Using LDA in CP2K, we work through 11 films with (110) faces, one at a time, in search of a surface energy of 1.498 J/m² within 0.080 J/m².

Previous calculations already determine the mean nearest-neighbour distance for every candidate, which the table summarises.

| candidate | crystal structure | film | mean nearest-neighbour distance (Å) |
|---|---|---|---|
| GaN(110) | zinc blende | 6.4 Å | 1.8769 |
| TiAl4(110) | C2/m | 9.0 Å | 2.6395 |
| ScNi2Sb(110) | Heusler | 8.7 Å | 2.4951 |
| PbS(110) | rock salt | 6.3 Å | 2.8269 |
| ZnCo2Ge(110) | Heusler | 8.0 Å | 2.3823 |
| Ti2AlMo(110) | Heusler | 4.4 Å | 2.5525 |
| TiSnS4(110) | Imma | 10.0 Å | 2.3566 |
| BAs(110) | zinc blende | 22.0 Å | 2.0336 |
| ZrAlMoN3(110) | I4mm | 4.3 Å | 2.0188 |
| PbSnS2(110) | P4/mmm | 11.8 Å | 2.6005 |
| LaB6(110) | Pm-3m | 5.8 Å | 1.8548 |

For films with (110) faces, earlier results link a larger mean nearest-neighbour distance to a mostly lower surface energy, and the search relies on this link.

We calculate PbS(110) first and obtain 0.753 J/m².

This is too low, so we turn to a crystal with a smaller mean nearest-neighbour distance: Ti2AlMo(110), with 2.5525 Å, which gives 2.459 J/m².

A straight line through the last two results crosses the target at a mean nearest-neighbour distance near 2.7071 Å. We therefore calculate TiAl4(110), whose mean nearest-neighbour distance of 2.6395 Å is closest, and get 1.502 J/m².

This crystal is the one the search looks for, so it ends here.